Candidates among films with (11-20) faces with a prescribed electron affinity

Among 11 films with (11-20) faces, a crystal with an electron affinity of 3.475 eV, within 0.100 eV, is sought. Calculations with optB86b-vdW in VASP are carried out for one candidate after another. Prior to these calculations, all structures were relaxed with r2SCAN. Values of the band gap from earlier calculations are given below for all candidates.

| candidate | crystal structure | film | band gap (eV) |
|---|---|---|---|
| InB3Sb2P2(11-20) | R3m | 9.3 Å | 0.383 |
| AlGa2As3(11-20) | P3m1 | 10.0 Å | 0.801 |
| Ge3Sn(11-20) | R3m | 8.3 Å, H-capped | 0.709 |
| ZnHgTeSe(11-20) | R3m | 8.6 Å | 1.046 |
| Pb3Se2S(11-20) | P-3m1 | 4.3 Å | 1.510 |
| InBP2(11-20) | R3m | 3.6 Å | 1.190 |
| KClO3(11-20) | R3m | 17.1 Å | 5.021 |
| CaGaGeH(11-20) | P3m1 | 4.2 Å | 0.563 |
| CsLuS2(11-20) | R-3m | 7.9 Å | 2.281 |
| SiGeSn(11-20) | P3m1 | 6.2 Å, H-capped | 1.274 |
| Cd2SeS(11-20) | P3m1 | 8.4 Å | 1.644 |

The choice was guided by earlier results for films with (11-20) faces, in which the electron affinity is mostly smaller where the band gap is larger. The search begins with AlGa2As3(11-20), which gives 4.381 eV. A crystal with a larger band gap is required, as the last value is too high. CsLuS2(11-20), whose band gap is 2.281 eV, yields 2.065 eV. A straight line through the last two results puts the target at a band gap of about 1.380 eV. Of the remaining candidates, SiGeSn(11-20) comes closest with 1.274 eV, and it gives 3.493 eV. The search ends with SiGeSn(11-20), which gives 3.493 eV. Three runs were needed.